We search 10 crystals of four elements for an elastic constant C44 of 33.4 GPa within 3.0 GPa, computing one candidate at a time with MACE-MPA-0 in MACE.

We start from known values. The next table gives the volume per atom of each candidate from earlier work.

```
candidate    structure  volume per atom (Å³)
InCo4AuSe8       F-43m                  20.1
MnCoIrSi         F-43m                  12.5
KNa2AgO2          I4mm                  19.2
Sn2Pb3Se4S         R3m                  28.6
TiTaNb2Co8         R3m                  12.7
Al5GaP3N3         P3m1                  15.2
Ti3Ir3Si2Ge      P-62m                  14.9
Ba2ZrTiS6        Fm-3m                  24.0
TaCo6SiGe          P-6                  11.8
TaCo3Ru3W         P4mm                  13.4
```

The choice follows a trend from earlier results for crystals of four elements. Where the volume per atom is larger, the elastic constant C44 is mostly lower. You start with MnCoIrSi, which gives 113.8 GPa. To bring the value down, you take InCo4AuSe8, with a larger volume per atom (20.1 Å³), and obtain 33.5 GPa. The value is close enough to 33.4 GPa, so this crystal is the answer.